Here we have 10 crystals that contain gallium, and we want the one whose elastic constant C44 is 18.3 GPa, within 4.0 GPa. We'll compute elastic constant C44 candidate by candidate with PBEsol in the unnamed code.

Let's start from what we have: the mean nearest-neighbour distance of every candidate, known from earlier calculations.

```
candidate    structure  mean nearest-neighbour distance (Å)
AlGa2In2Sb5      I-4m2                                2.696
Ba3GaO5         I4/mcm                                2.221
Lu5Y2GaN8       P4/mmm                                2.300
AlGaBi2           P3m1                                2.742
GaAlSb2           P3m1                                2.653
Al4GaAs5           I-4                                2.455
Mg3GaN           Pm-3m                                2.307
GaCuHg2S4          I-4                                2.340
Sc2GaIn2N5        R-3m                                2.236
ScGaO3          P6_3cm                                1.959
```

Here's a helpful pattern: among crystals that contain gallium, the mean nearest-neighbour distance and the elastic constant C44 tend to move in opposite directions. A larger mean nearest-neighbour distance mostly means a lower elastic constant C44.

1. We start with GaCuHg2S4, and its elastic constant C44 comes out at 34.2 GPa.
2. Since the result is above the target, we pick Al4GaAs5 with its larger mean nearest-neighbour distance of 2.455 Å. That gives 52.0 GPa.
3. So Al4GaAs5 took us further from the target, even though mean nearest-neighbour distance said otherwise. Mean nearest-neighbour distance is only a rough guide, and the search continues. Since the result is above the target, we pick GaAlSb2 with its larger mean nearest-neighbour distance of 2.653 Å. That gives 23.0 GPa.
4. From a straight line through the last two results, the target sits at about 2.685 Å in mean nearest-neighbour distance. Nearest of the remaining candidates is AlGa2In2Sb5 (2.696 Å), which gives 32.4 GPa.
5. So AlGa2In2Sb5 took us further from the target, even though mean nearest-neighbour distance said otherwise. Mean nearest-neighbour distance is only a rough guide, and the search continues. Since the result is above the target, we pick AlGaBi2 with its larger mean nearest-neighbour distance of 2.742 Å. That gives 17.5 GPa.

That's within the tolerance of the target, so we have found our crystal.